We search 11 films that contain oxygen for an ionisation energy of 4.98 eV, within 0.10 eV, using r2SCAN+D4 calculations in the unnamed code, one candidate after another.

The table below lists the mean nearest-neighbour distance of every candidate, taken from earlier calculations.

```
candidate       crystal structure    film  mean nearest-neighbour distance (Å)
Ba2Sr2P2O(100)             I4/mmm   9.6 Å                                 2.77
Ag2O3(110)                   Fdd2  16.2 Å                                 1.98
Mg3ZnO4(110)               P4/mmm   4.2 Å                                 2.09
ZnHgO2(11-20)                P3m1   6.8 Å                                 1.93
ThSiO4(110)              I4_1/amd  10.1 Å                                 1.75
LaAlO3(11-20)                R-3c   8.0 Å                                 1.96
In2O3(0001)                  R-3c   7.3 Å                                 2.06
MgZn4O5(100)                 C2/m  17.4 Å                                 2.03
SrZnO2(010)                  Pnma   5.0 Å                                 2.00
Zn2GaNO2(100)              Cmc2_1   9.6 Å                                 1.91
Sr3Al2O6(101)              I4/mmm   7.4 Å                                 2.01
```

To pick the next candidate, we use a trend seen in earlier results for films that contain oxygen: a larger mean nearest-neighbour distance mostly comes with a lower ionisation energy.

Starting with ThSiO4(110), the result is 7.27 eV.

Too high. A larger mean nearest-neighbour distance is needed, so Mg3ZnO4(110) (2.09 Å) is next, giving 4.97 eV.

Since the result lies within the tolerance, the search is over and this crystal is the one sought.